Finding the pressure that gives Sr2CaHf2O7 (I4mm) a chosen lattice parameter a

We want the pressure at which Sr2CaHf2O7 (I4mm) has a lattice parameter a of 4.107 Å, with a tolerance of 0.002 Å. Each run is a PBE calculation in VASP 6.6.1. Runs can be done at 0, 1.5, 3 and 4.5 GPa, and at no other setting.

We start at 0 GPa. The result is 4.121 Å. The next run uses 1.5 GPa and gives 4.107 Å. This choice follows from two facts: the value so far is too high, and pressure usually shortens the lattice parameters. This lies within the tolerance around the target, and the search is complete after two runs.